Task: among 10 crystals that contain zinc, locate one whose minimum direct gap lies within 0.08 eV of 2.71 eV. Each candidate gets its own rSCAN calculation in VASP 6.6.1. We take structures that were relaxed beforehand with r2SCAN, not with the method of these calculations. Each candidate comes with a known mean atomic mass, as follows:

```
candidate	structure	mean atomic mass (u)
ZnBeCd3Te4Se	C222	100.1
ZnS	wurtzite	48.7
ScZn2Se3F	P-6m2	61.7
ZnCu2GeSe2S2	Pmn2_1	60.9
ZnAl4CdO8	F-43m	29.6
ZnCd3HgTe4Se	C222	119.3
Mg2ZnCdTe4	P3m1	92.1
Mg5Zn2Se7	Immm	57.5
Mg3Zn5Te8	Pm	88.8
ZnCdGe4O10	Amm2	39.3
```

For crystals that contain zinc, earlier results link a higher mean atomic mass to a smaller minimum direct gap in most cases. That guides which candidate comes next.

1. First candidate: ZnAl4CdO8. Its minimum direct gap comes out at 3.91 eV.
2. That is too high, so we move to a crystal with a higher mean atomic mass: ScZn2Se3F, at 61.7 u. It gives 1.60 eV.
3. We fit a straight line to the last two results and find a mean atomic mass of about 46.3 u. Among the rest, ZnS (48.7 u) is nearest. It gives 2.77 eV.

That settles it. This crystal is the one sought, found after three runs.